# A screen of crystals that contain palladium for a chosen volume per atom

The search covers 13 crystals that contain palladium. Target: a volume per atom of 15.7 Å³, within 0.2 Å³. Each run is one LDA calculation in GPAW 26.7.0 for one candidate. The mean atomic mass is already known for each candidate. The table lists it.

```
candidate              mean atomic mass (u)
In3NiPd (P3m1)                       101.91
LuPd (CsCl type)                     140.69
MnPd (CsCl type)                      80.68
PdPtAs4 (P2_1/c)                     100.20
Hg2Pd (P4/mmm)                       169.20
ZnPd (R-3m)                           85.90
NiPd3Si8 (Cmmm)                       50.22
SrCaPd4P4 (Cmmm)                      67.73
NiPdSi (half-Heusler)                 64.40
TaPd2 (Immm)                         131.26
Pd2Pt2Si3Ge (Pm)                      94.99
Mg2ZnPd (P4/mmm)                      55.10
InPd6Pb (P4/mmm)                     120.07
```

Earlier results for crystals that contain palladium show that a higher mean atomic mass mostly goes with a larger volume per atom. This guides the choice.

We start with SrCaPd4P4. The result is 16.4 Å³.

Above the target. Next candidate: Mg2ZnPd, with a lower mean atomic mass of 55.10 u. Result: 15.6 Å³.

This crystal meets the target of 15.7 Å³. The search ends after two runs.